# A search among crystals that contain potassium for a chosen band gap

The search covered 11 crystals that contain potassium, and the aim was a band gap of 0.8 eV, within 0.2 eV. The band gap was obtained for each candidate in turn with PBEsol in Elk 10.4.9. The crystal structures had been relaxed beforehand with PBE. The values of the mean atomic mass, known in advance for each candidate, are collected below.

| candidate | mean atomic mass (u) |
|---|---|
| K3BrCl2 (P-6m2) | 44.7 |
| KAgPdBr4 (Pmmm) | 81.9 |
| KLiPdBr4 (Pmmm) | 67.4 |
| KNbO3 (Amm2) | 36.0 |
| K3I2Br (P-3m1) | 75.2 |
| KF (rock salt) | 29.0 |
| KNi2Hg9 (P6/mmm) | 163.5 |
| KCu4As2 (R-3m) | 63.3 |
| K4Ag2AsP (Amm2) | 59.8 |
| RbKCl2 (P4/mmm) | 48.9 |
| CsKPdBr4 (Pmmm) | 85.4 |

The selection was guided by earlier results for crystals that contain potassium, in which the band gap was mostly smaller where the mean atomic mass was higher. For KNbO3, the first candidate, the band gap was 2.1 eV. As the value was above the target, K4Ag2AsP was calculated next, having a higher mean atomic mass, 59.8 u. It gave 1.1 eV. By a linear estimate through the last two results, the target lay at a mean atomic mass of about 66.9 u. Of those not yet calculated, KLiPdBr4, at 67.4 u, came closest. It gave 0.9 eV. This result met the target of 0.8 eV within the tolerance, so the crystal sought had been identified after three runs.